**Finding the biaxial strain in the (11-20) plane that gives Sc2Ge2Te5 (P-3m1) the wanted band gap**

The goal is a band gap of 0.625 eV for Sc2Ge2Te5 (P-3m1), within 0.008 eV. We vary the biaxial strain in the (11-20) plane and calculate each setting with LDA in CP2K. We take the structures from an earlier relaxation with r2SCAN+rVV10. The workflow accepts only -1, -0.5, 0, +0.5 and +1 % as settings, so the answer has to come from this list.

Starting at 0 %, we obtain 0.687 eV.

Since the value is too high and one point gives no direction, we add a run at -1 %, which yields 0.607 eV.

The runs at -1 % and 0 % enclose the target, so we pick -0.5 % between them and obtain 0.649 eV.

We find no setting that hits 0.625 eV. The results for -1 % and -0.5 % sit on either side of it, both outside the tolerance. Of the two, -1 % is closer, with 0.607 eV. A straight line through both results crosses 0.625 eV near -0.79 %.